This part concerns Sc2ZrAs2Se2 (Pmmm). Using PET-OMAD-S calculations in UPET 0.3.1, I search for the biaxial strain in the (001) plane at which its strain normal to the plane is 0.274 %, give or take 0.050 %. For this question I am limited to the settings -2, -1, +1 and +2 %, and I cannot place runs between them.

My first calculation was at +1 %. The result is -0.232 %.

The value so far was too low. Since a crystal that is stretched in a plane usually gets thinner across it, I moved to -1 %, on the side this points to, and obtained 0.259 %. That is close enough to the target of 0.274 %, and the search ends here.